# Finding the biaxial strain in the (001) plane at which Al7Cu2Ru5 (P4/mmm) reaches a set density

I want the biaxial strain in the (001) plane that brings the density of Al7Cu2Ru5 (P4/mmm) to 7.36 g/cm³, within 0.01 g/cm³, and I find it through PBEsol calculations in VASP 6.6.1. Calculations can be run at 0, +0.8, +1.6 and +2.4 %, but not at values in between or beyond these.

My first run is at 0 % and gives 7.43 g/cm³. At this point the result was too high. It is known that stretching a crystal usually lowers its density, so the next run used +0.8 % and gave 7.36 g/cm³. With that, the target is met and no further runs are needed.